To find the strain along [100] under uniaxial stress that brings the density of Ba2SrTi3O9 (Cmmm) to 5.61 g/cm³ within 0.01 g/cm³, a series of MACE-MPA-0 calculations was run in MACE. Calculations are, however, available only at -1.2, 0, +1.2 and +2.4 %, so the answer must be drawn from these settings alone.

A first calculation at +1.2 % produces 5.57 g/cm³.

Because stretching a crystal usually lowers its density, a value that is too low indicates which side of the range to explore. The next run, at −1.2 %, yields 5.64 g/cm³.

A linear estimate from the last two points places the target near −0.2 %, so the next run is at 0 %, the closest setting available. It gives 5.61 g/cm³.

This agrees with the target of 5.61 g/cm³ to within the tolerance, and the search ends after three runs.